Using MS0 in VASP 6.6.1, we calculate the formation energy of 10 crystals that contain gallium one by one until we find a value within 0.10 eV/atom of -2.76 eV/atom. From earlier calculations, the volume per atom of each candidate is already known:

```
candidate,volume per atom (Å³)
GaSe (I4/mmm),20.41
LuGaO3 (R-3c),10.74
Ga4GeSb2Te (I-42m),27.68
ScGaO3 (R-3c),10.39
Hf2GaC (P6_3/mmc),15.93
LaGaO3 (R-3c),11.87
GaIr (R-3m),13.98
YGaO3 (R-3c),11.03
Al2Ga2GeSb2Te (C2),28.01
Ga3AsP2 (Imm2),21.17
```

We rely on a trend seen earlier for crystals that contain gallium: where the volume per atom is larger, the formation energy is mostly higher as well. This helps decide which candidate comes next.

We start with Ga4GeSb2Te. It gives -0.15 eV/atom.

That is above the target, so the next candidate should have a smaller volume per atom: GaIr, whose volume per atom is 13.98 Å³. It gives -0.27 eV/atom.

Too high. We move to a crystal with a smaller volume per atom, namely LuGaO3 (10.74 Å³), which gives -2.76 eV/atom.

This crystal falls within the tolerance of the target, so the search ends with it.